The question addressed is which of 9 crystals of three elements has a formation energy of -0.918 eV/atom, within 0.100 eV/atom. The formation energy is calculated one candidate at a time with PBE in Quantum ESPRESSO. The following table lists the volume per atom of the candidates, taken from earlier calculations.

```
candidate,structure,volume per atom (Å³)
IrSO,Cmmm,14.0
CoNi2Pd,Cmmm,12.2
NaNbO3,Cmcm,12.2
LiAu2Sb2,I4/mmm,25.7
Li4WO4,I4/m,10.5
Ti2NbN3,C2/m,10.0
YVO3,cubic perovskite,11.2
Al2RhRu,Heusler,13.5
LiV2O4,P2/m,10.3
```

Earlier results for crystals of three elements show that those with a larger volume per atom mostly have a higher formation energy. This trend is used to guide the choice of candidates.

A first calculation was made for IrSO, giving -0.380 eV/atom. Since the result was too high, YVO3 was chosen next for its smaller volume per atom of 11.2 Å³. A value of -2.660 eV/atom was obtained. From a straight line through the last two points, the target is expected at a volume per atom of about 13.3 Å³. The run was made for Al2RhRu, whose volume per atom of 13.5 Å³ is closest, giving -0.899 eV/atom. With this result, the crystal sought is identified, and the search is stopped.